# Which biaxial strain in the (0001) plane gives SiC (P6_3mc) the mean nearest-neighbour distance we want

Using PBE in VASP 6.6.1, we look for the biaxial strain in the (0001) plane at which SiC (P6_3mc) reaches a mean nearest-neighbour distance of 1.8725 Å, allowing 0.0020 Å either way. Only a fixed set of settings is available for runs, namely -2.4, -1.6, -0.8 and 0 %.

Our first run is at 0 %, with a result of 1.8943 Å.

The value so far is too high. Since stretching a crystal usually moves its atoms apart, the next setting to try is -1.6 %, and it gives 1.8716 Å. The target of 1.8725 Å is met within the tolerance, and the search ends here.